We have 13 crystals that contain titanium and want one whose volume per atom is 14.346 Å³, give or take 0.400 Å³. We calculate the volume per atom for one candidate after another with MS2 in VASP 6.6.1.

For each candidate, the mean atomic mass is already known. Here it is:

| candidate | mean atomic mass (u) |
|---|---|
| ZrHfTi2O8 (P422) | 41.12 |
| HfTi5N6 (P2/m) | 41.82 |
| TiB2 (P6/mmm) | 23.16 |
| BaTiSe3 (P3m1) | 84.42 |
| ZrHf2TiO8 (P-42m) | 52.01 |
| HfTiSi2O8 (I-4m2) | 34.21 |
| TiAl2CoNi2 (Amm2) | 46.36 |
| TiSiN2O (Cc) | 23.99 |
| HfTiO4 (P-42_1m) | 48.39 |
| HfTi (Cmmm) | 113.18 |
| TiCo (WC type) | 53.40 |
| TiNbPb2O6 (Pmm2) | 65.12 |
| Ti2TaRuSi4 (Pmmm) | 61.26 |

We lean on a trend from earlier results. In crystals that contain titanium, the ones with a higher mean atomic mass mostly show a larger volume per atom, and that tells us where to look. First up is TiCo. It comes out at 13.185 Å³. Too low. We move to a higher mean atomic mass and take Ti2TaRuSi4, whose mean atomic mass is 61.26 u. It gives 14.368 Å³. This crystal fits 14.346 Å³, and the search ends here after two runs.